# Searching among films that contain aluminium for a target work function

Among 8 films that contain aluminium, we look for a work function of 4.88 eV, allowing a tolerance of 0.03 eV. The work function is computed with LDA in the unnamed plane-wave code, one candidate at a time.

The table below lists the mean nearest-neighbour distance of the candidates, as obtained in earlier calculations.

| candidate | crystal structure | film | mean nearest-neighbour distance (Å) |
|---|---|---|---|
| MgAl(11-20) | – | 9 Å, Mg at the surface | 2.84 |
| AlCu(010) | C2/m | 6.0 Å | 2.44 |
| Al7Ga(11-20) | R-3m | 5.5 Å | 2.75 |
| Al3In2(111) | – | 12 Å, In at the surface | 2.84 |
| Al2CoNi(110) | P4/mmm | 7.9 Å | 2.39 |
| HfAl3(100) | I4/mmm | 9.8 Å | 2.78 |
| Mg2Al3Pb(11-20) | – | 9 Å, Pb at the surface | 2.81 |
| Mg2Al3In(11-20) | – | 9 Å, In at the surface | 2.83 |

Among films that contain aluminium, a larger mean nearest-neighbour distance has mostly gone together with a smaller work function in earlier results, and the choice of candidates is guided by this.

The first candidate is Al7Ga(11-20), with a work function of 4.38 eV. Because this is too low, the search moves to AlCu(010), a crystal with a smaller mean nearest-neighbour distance of 2.44 Å. Its result is 4.88 eV. No further crystals need to be examined, since this one meets the target within the tolerance.